The density of Na2Li3F5 (I4/mmm) should come to 2.60 g/cm³, within 0.01 g/cm³. Calculations in Quantum ESPRESSO 7.5 with PBEsol show at which biaxial strain in the (001) plane this happens. Runs are possible only at -3, -1.5, 0, +1.5 and +3 %.

The first try uses 0 % and yields 2.65 g/cm³.
The value so far is too high. Since stretching a crystal usually lowers its density, the next run uses +3 %. It gives 2.54 g/cm³.
A linear estimate places the target at about +1.4 %. Since +1.5 % is the nearest available setting, the next run uses it and gives 2.59 g/cm³.
This meets the target of 2.60 g/cm³ within the tolerance, and the search stops.